Strain along [001] under uniaxial stress needed to reach a target mean nearest-neighbour distance for MgIn (P4/mmm)

For MgIn (P4/mmm), runs with PBE in VASP 6.6.1 search for the strain along [001] under uniaxial stress that brings the mean nearest-neighbour distance to 3.1790 Å, within 0.0007 Å. At settings other than -1.5, -1, -0.5 and 0 %, no runs can be done.

A first calculation at 0 % returns 3.1890 Å.

It is known that stretching a crystal usually moves its atoms apart. With the current value too high, that points to −1 %, and the run there gives 3.1792 Å. This falls within the tolerance, so the search for 3.1790 Å ends with two runs.